The volume per atom of LiAl (Fd-3m) depends on the pressure, and the task is to find the setting at which it equals 14.88 Å³ within 0.10 Å³. All calculations use r2SCAN in GPAW. For this question, the available settings are 0, 4, 8 and 12 GPa. Runs at any setting in between cannot be made.

The initial run is made at 0 GPa and gives 16.05 Å³. So far the value is too high. Since pressure lowers the volume per atom, the next setting should lie on the side that corrects this, and 4 GPa was chosen. It gave 14.95 Å³. This is within the tolerance, and the search ends here after two runs.